At which biaxial strain in the (001) plane does ZrWGe4 (P2) have a mean nearest-neighbour distance of 2.678 Å, within 0.002 Å? Calculations with PBE in GPAW provide the answer. The calculations can only be run at the following settings: 0, +0.5, +1 and +1.5 %.

A first calculation at 0 % yields 2.673 Å. As stretching a crystal usually moves its atoms apart, and the present value is too low, the search moves towards +1 %. With this setting we obtain 2.690 Å. Drawing a straight line through the last two results, we expect the target near +0.29 %. We run the closest available setting, +0.5 %, and obtain 2.681 Å. At this point the target of 2.678 Å is bracketed by the neighbouring settings 0 % and +0.5 %, yet both results still miss the tolerance. The closest result belongs to +0.5 %, namely 2.681 Å. If we join the two results by a straight line, it crosses the target at about +0.31 %.